# Locating a crystal with a given formation energy among crystals of three elements

The search is among 10 crystals of three elements. The target is a formation energy of −1.17 eV/atom, within 0.07 eV/atom. Calculations are made singly, with r2SCAN+D3(BJ) in the unnamed plane-wave code.

Values of volume per atom from earlier calculations are available for all candidates. They are shown here.

```
candidate,volume per atom (Å³)
Mo2SeS3 (Pm),18.531
TaMoS4 (Cm),18.512
Si2Te3S (Cm),33.049
CuInS2 (I-42d),20.878
AlInS3 (R32),19.438
Ti3AlN2 (P6_3/mmc),11.671
Y2ReO5 (P4/n),12.545
Zr3CN2 (C2/m),12.263
Tl2GeTe (I-42d),34.621
PNF2 (Cmc2_1),13.418
```

The choice is guided by earlier results for crystals of three elements. In these, a larger volume per atom mostly went with a higher formation energy. The first choice is AlInS3, with a result of −1.05 eV/atom. Too high a value is found. Next comes TaMoS4, whose volume per atom is smaller, at 18.512 Å³. The result is −1.17 eV/atom. The search ends with TaMoS4. Its result, −1.17 eV/atom, meets the target of −1.17 eV/atom. The total is two runs.